Finding the biaxial strain in the (001) plane at which Ge2SeS (P2_1/m) reaches a target density

The question addressed is which biaxial strain in the (001) plane gives Ge2SeS (P2_1/m) a density of 4.60 g/cm³ to within 0.01 g/cm³. The answer comes from a series of rev-vdW-DF2 calculations in VASP. Calculations are limited to a fixed set of settings, namely 0, +1.2, +2.4 and +3.6 %.

At 0 %, the starting point, the result is 4.78 g/cm³.

It is known that stretching a crystal usually lowers its density. With the value so far too high, the workflow continues on the side this indicates and calculates +1.2 %, which yields 4.68 g/cm³.

The linear estimate from the last two runs is about +2.2 %. Taking the nearest available setting, +2.4 %, the calculation gives 4.60 g/cm³.

Since the result falls inside the tolerance, the search is complete after three runs.